**Matching a required lattice parameter a across crystals with the fluorite structure that contain tin**

The aim was to find, among 8 crystals with the fluorite structure that contain tin, a crystal whose lattice parameter a equals 6.672 Å to within 0.020 Å. Each candidate was calculated in turn using PBEsol in the unnamed plane-wave code. The following table gives the known mean atomic mass of each candidate.

```
candidate  mean atomic mass (u)
CuSn2                    100.32
IrSn2                    143.21
PtSn2                    144.17
AgSn2                    115.10
AuSn2                    144.80
SnO2                      50.24
HgSn2                    146.00
GaSn2                    102.38
```

In previous work on crystals with the fluorite structure that contain tin, crystals with a higher mean atomic mass were found for the most part to have a larger lattice parameter a. This observation informed the order in which candidates were examined. The first candidate, HgSn2, gave a lattice parameter a of 6.958 Å. The result lies above the target. The next candidate, IrSn2, has a lower mean atomic mass (143.21 u) and gave 6.348 Å. Since the value was too low, AuSn2 was calculated next, its mean atomic mass of 144.80 u being higher. The result was 6.678 Å. The target is met by AuSn2, with a value of 6.678 Å, after three runs.